For Ta2Nb3C5 (Immm), which strain along [100] under uniaxial stress gives a mean nearest-neighbour distance of 2.2323 Å, to within 0.0006 Å? Calculations with revPBE, run in SIESTA, will tell us. Calculations are possible at -1.5, -0.75, 0, +0.75 and +1.5 %, but not at any setting in between.

The first run, at 0 %, gives 2.2412 Å.

The value so far is too high. Since stretching a crystal usually moves its atoms apart, the next setting should be -1.5 %, which gives 2.2319 Å.

As this falls within the tolerance, we stop the search, having made two runs in total.

An interpolation between the runs suggests that the value would be exactly 2.2323 Å at roughly -1.435 %.